We search 15 crystals of space group I-4m2 that contain antimony for an estimated Vickers hardness of 4.3 GPa. The tolerance is 0.1 GPa. Candidates are calculated one at a time with PET-OMat-S in UPET.

The following table lists the bulk modulus of the candidates. All values come from earlier calculations.

\begin{tabular}{lr}
\hline
candidate & bulk modulus (GPa) \\
\hline
Ga3SbAs2 & 53 \\
Ga3In5Sb8 & 38 \\
GaIn2Sb3 & 37 \\
Al3SbAs2 & 60 \\
In2BSb2As & 54 \\
AlB2Sb2P & 85 \\
AlGa2SbP2 & 64 \\
GaB2SbAs2 & 88 \\
In5SbAs4 & 46 \\
AlGa2SbAs2 & 56 \\
AlGa2In2Sb5 & 41 \\
Ga2InSbP2 & 56 \\
Al3Sb2As & 54 \\
Al2InSb2As & 49 \\
In3SbP2 & 48 \\
\hline
\end{tabular}

The trend holds within crystals of space group I-4m2 that contain antimony. Earlier results link a higher bulk modulus to a higher estimated Vickers hardness in most cases. So the bulk modulus guides the choice. First candidate: AlGa2SbAs2, with an estimated Vickers hardness of 5.1 GPa. Above the target, so we move to a lower bulk modulus. Al2InSb2As (49 GPa) yields 3.9 GPa. Linear estimate from the last two results: bulk modulus about 51 GPa. Closest remaining candidate Ga3SbAs2 (53 GPa) gives 5.0 GPa. The search ends here without a match. From the results so far and the rule that guided the search, the wanted crystal should have a bulk modulus between 49 GPa and 53 GPa. None of the untried candidates has a bulk modulus in that range. The closest result was that of Al2InSb2As, at 3.9 GPa.